We seek the thickness of a film with (11-20) faces at which ZnCdO2 (R3m) has an electron affinity of 5.316 eV, within 0.020 eV. The calculations use LDA in GPAW. We can run the calculation at 5, 6.6, 8.3 and 10 Å, and at no other setting.

First run: at 8.3 Å, the value is 5.218 eV. Too low. A single run cannot show the direction. The next run is at 10 Å. It yields 5.316 eV. This matches the target of 5.316 eV within the tolerance. The search ends after two runs.